# Finding the share of Ge replaced by Zr that gives Si3Ge3N8 (Pm) the wanted lattice parameter b

This search looks for the share of Ge replaced by Zr at which the lattice parameter b of Si3Ge3N8 (Pm) equals 3.036 Å, with a tolerance of 0.008 Å. The calculations are done with PBEsol in the unnamed code. Only the settings 0, 33.3, 66.7 and 100 % can be computed.

At 0 %, the starting point, the result is 2.995 Å. A value too low at the extreme setting leaves settings on one side only. Of these, 33.3 % comes next. Its result is 3.039 Å.

The search ends here, after two runs. The result is within the tolerance. For exactly 3.036 Å, interpolation between the runs suggests a setting of about 31.0 %.